The Fermi velocity of 13 crystals with the Heusler structure is computed candidate by candidate at the PBEsol level in ABINIT until a value of 10.11 ×10⁵ m/s within 0.30 ×10⁵ m/s is obtained. The mean nearest-neighbour distance of each candidate, as known from earlier calculations, is listed in the following table.

| candidate | mean nearest-neighbour distance (Å) |
|---|---|
| TaW2Mo | 2.75 |
| AlRu2Mo | 2.62 |
| TaNb2W | 2.80 |
| Li2TiAl | 2.66 |
| TiTaRu2 | 2.68 |
| Li2MgIn | 2.87 |
| AlCo2Ru | 2.50 |
| LuPd2Sn | 2.87 |
| AlRuMo2 | 2.67 |
| LuInPd2 | 2.86 |
| Ti2RuMo | 2.67 |
| MgInAg2 | 2.88 |
| VBeFe2 | 2.35 |

The choice of candidates is guided by earlier results for crystals with the Heusler structure, in which those with a larger mean nearest-neighbour distance mostly show a higher Fermi velocity. A value of 14.12 ×10⁵ m/s is obtained for MgInAg2, the first candidate. Since this result is too high, a crystal with a smaller mean nearest-neighbour distance is selected next: TiTaRu2, with 2.68 Å, which gives 3.31 ×10⁵ m/s. The target is estimated at a mean nearest-neighbour distance of about 2.81 Å by a straight line through the last two points, and TaNb2W, with 2.80 Å, is the closest remaining choice. It gives 6.31 ×10⁵ m/s. The result lies below the target, and the next candidate is therefore Li2MgIn, whose mean nearest-neighbour distance is larger at 2.87 Å. A value of 10.03 ×10⁵ m/s is obtained. With this value, the target of 10.11 ×10⁵ m/s is reached, and this crystal was taken as the answer after four runs.